This search asks which biaxial strain in the (001) plane gives Cu3Ag3Sn2 (Pmm2) an in-plane stress of -2.127 GPa, to within 0.200 GPa. Each step is a PBEsol calculation in VASP 6.6.1. Each candidate setting must come from this list: -2, -1, +1 and +2 %.

We start at +2 % and obtain 2.097 GPa. So far the result is too high, and physics points the way: more stretching needs more tensile stress. The search therefore tries +1 % and obtains 1.021 GPa.

A straight line through the last two runs reaches the target at about -1.9 %. The nearest available setting is -2 %, and it gives -2.209 GPa. This result lies close enough to the target of -2.127 GPa, and the search ends after three runs.